The aim here is to find the strain along [001] under uniaxial stress that gives AlGa2In3N6 (Cm) a transverse strain of −0.18 %, within 0.03 %. I ran the calculations with SevenNet-0 in SevenNet. The settings are limited to -1, -0.5, +0.5 and +1 %, so any run has to use one of them.

I started at −1 %, which gave 0.32 %. The current value is too high. A crystal that is stretched in one direction usually shrinks across it, so I chose +0.5 % as the next setting. It gave −0.16 %. Since this lies within the tolerance, no further runs were needed. The search took two runs in total.